At which pressure does the mean nearest-neighbour distance of Mg (hcp) reach 3.0238 Å, within 0.0080 Å? PET-OMAD-S calculations in UPET 0.3.1 answer this. Only the settings 0, 2, 4, 6 and 8 GPa can be computed.

A first calculation at 2 GPa returns 3.1063 Å. It is known that pressure usually brings the atoms closer together. The value so far is too high, so the search continues with 4 GPa, which yields 3.0623 Å. The linear estimate from the last two runs is about 5.7 GPa. The closest setting available is 6 GPa, which gives 3.0251 Å. That result meets the target of 3.0238 Å within the tolerance. The search stops after three runs.